Target: an ionisation energy of 4.621 eV, within 0.040 eV, among 11 films that contain zinc. Each candidate is calculated separately with PBE in VASP. For each candidate, the band gap from earlier calculations is as follows.

| candidate | crystal structure | film | band gap (eV) |
|---|---|---|---|
| ZnCd2Se3(100) | I-4m2 | 4.3 Å | 1.93 |
| Zn4BeSe5(100) | I-4m2 | 5.9 Å | 1.83 |
| Zn3GeO4(11-20) | R3m | 5.1 Å | 1.38 |
| ZnCdTeSe(11-20) | R3m | 19.7 Å | 1.02 |
| Ba3ZnP2S(110) | P4/mmm | 6.6 Å | 0.76 |
| Zn4CdSe4S(100) | Imm2 | 6.1 Å | 1.84 |
| Mg2ZnHgTe4(11-20) | R3m | 6.9 Å | 1.58 |
| Mg2ZnO3(010) | C2/m | 4.5 Å | 0.89 |
| Zn4HgTeSe4(100) | Imm2 | 4.2 Å | 1.66 |
| MgZnCdO3(11-20) | P3m1 | 6.3 Å | 0.95 |
| MgZnTe2(11-20) | P3m1 | 6.7 Å | 2.28 |

In earlier results for films that contain zinc, band gap and ionisation energy mostly rise together, with a larger band gap corresponding to a higher ionisation energy. Candidates are chosen accordingly.

1. First, MgZnTe2(11-20) is calculated, giving 5.595 eV.
2. Since the result exceeds the target, the search turns to Mg2ZnHgTe4(11-20), whose band gap is smaller, at 1.58 eV. Its result is 5.351 eV.
3. This is too high, so a crystal with a smaller band gap is next: MgZnCdO3(11-20), with a band gap of 0.95 eV. It gives 5.160 eV.
4. The value is above the target. The next candidate, Ba3ZnP2S(110), has a smaller band gap (0.76 eV) and gives 3.299 eV.
5. The straight line through the two latest results reaches the target near a band gap of 0.89 eV. The nearest candidate left is Mg2ZnO3(010), at 0.89 eV, which gives 4.918 eV.

Search ended without a match. From the results obtained and the search rule, the wanted crystal should have a band gap between 0.76 eV and 0.89 eV. No untried candidate falls in this interval. Closest result: Mg2ZnO3(010), with 4.918 eV.